We want the thickness of a film with (10-10) faces that brings the work function of Li5Mg (P-62m) to 2.366 eV, allowing 0.002 eV either way. Calculations with RPBE in SIESTA settle this. All calculations start from structures relaxed with PBEsol. The workflow supports runs at 4.6, 9.1, 13.7 and 18.3 Å and at no other settings.

At 4.6 Å, the first run gives 2.370 eV. A first run at the outermost setting gave a value that was too high. The only way to go from there is toward the other end, so we tried 13.7 Å next and got 2.304 eV. With the target between the values at 4.6 Å and 13.7 Å, a run at 9.1 Å, which sits between them, is the obvious next step. It gives 2.366 eV. This meets the target of 2.366 eV within the tolerance, so no further runs are needed.